Tuning the minimum direct gap of Ba2HfTiO6 (Fm-3m) by pressure

At which pressure does the minimum direct gap of Ba2HfTiO6 (Fm-3m) equal 2.476 eV, within 0.009 eV? The question is answered by PBEsol calculations in FLEUR MaX-R8.1. Structural relaxation preceded these calculations and was performed with PBE. No settings other than 0, 3, 6 and 12 GPa are accessible to calculation.

Starting at 12 GPa, the calculation gives 2.549 eV.

At the limit of the range the value obtained was higher than required. The search therefore moves inward to 6 GPa, for which the calculation gives 2.471 eV.

This satisfies the tolerance. In total the search comprised two runs.